## Search among crystals that contain magnesium for a given Debye temperature

Target: Debye temperature of 134 K, within 20 K, among 11 crystals that contain magnesium. Method PET-MAD-S 1.6+D3(BJ), program UPET 0.3.1, one candidate per run. The volume per atom of each candidate, taken from earlier calculations, is listed below.

| candidate | volume per atom (Å³) |
|---|---|
| Mg3CdSe2S2 (Cm) | 24.69 |
| Mg3SbP (P3m1) | 22.15 |
| MgCdHgTe3 (C222) | 34.10 |
| Mg3CdSe2S2 (Pm) | 24.68 |
| MgZnCd2Te4 (I-4) | 32.36 |
| Mg3HgSe2S2 (Pmm2) | 24.89 |
| MgGeO3 (R-3) | 9.62 |
| MgSn2Br6 (P-31m) | 31.02 |
| MgScSe2I (I-4m2) | 29.00 |
| Mg2GeSnN4 (Pc) | 12.73 |
| Mg2ZnCdTe4 (P-4m2) | 32.04 |

The selection was guided by earlier results for crystals that contain magnesium, according to which those with a larger volume per atom mostly have a lower Debye temperature. For MgSn2Br6, taken first, the Debye temperature is found to be 176 K. To bring the value down, MgZnCd2Te4 is calculated (volume per atom 32.36 Å³, larger): 179 K. Contrary to expectation, MgZnCd2Te4 lies further from the target. So the volume per atom alone does not decide the outcome, and the search goes on. Since the result is too high, MgCdHgTe3 follows, its volume per atom being larger at 34.10 Å³. It gives 143 K. This matches the target within the tolerance, and the search ends with this crystal.